We sought which of 11 films with (111) faces that contain platinum has a surface energy of 1.368 J/m², within 0.030 J/m², calculating the surface energy one candidate at a time with MEAM in LAMMPS.

Earlier calculations provide the mean nearest-neighbour distance for every candidate, as summarized below.

| candidate | crystal structure | film | mean nearest-neighbour distance (Å) |
|---|---|---|---|
| VPt3(111) | Cu3Au type | 9.0 Å | 2.675 |
| Cu3Pt(111) | Cu3Au type | 8.5 Å | 2.560 |
| FePt3(111) | Cu3Au type | 4.5 Å | 2.665 |
| Fe3Pt(111) | Cu3Au type | 8.6 Å | 2.570 |
| Pt(111) | fcc | 16.0 Å | 2.770 |
| CoPt3(111) | Cu3Au type | 4.4 Å | 2.602 |
| NiPt3(111) | Cu3Au type | 9.0 Å | 2.670 |
| TiPt3(111) | Cu3Au type | 6.8 Å | 2.780 |
| AlPt3(111) | Cu3Au type | 6.7 Å | 2.712 |
| Ni3Pt(111) | Cu3Au type | 6.2 Å | 2.530 |
| Al2Pt(111) | antifluorite | 6.8 Å | 2.526 |

Earlier results for films with (111) faces that contain platinum show that those with a larger mean nearest-neighbour distance mostly have a higher surface energy. This guides the choice among the candidates. For the first candidate, CoPt3(111), the calculation gives 1.831 J/m². Being too high, this led us to a candidate with a smaller mean nearest-neighbour distance, namely Al2Pt(111) (2.526 Å), for which the calculation gives 0.524 J/m². A linear estimate from the last two results places the target near a mean nearest-neighbour distance of 2.575 Å. The closest remaining candidate is Fe3Pt(111), with 2.570 Å. It gives 2.318 J/m². On a linear estimate, the target should be met at a mean nearest-neighbour distance near 2.547 Å. Cu3Pt(111), with a mean nearest-neighbour distance of 2.560 Å, is the nearest of the remaining crystals and gives 1.373 J/m². The search therefore ends with this crystal, which is the one that was sought.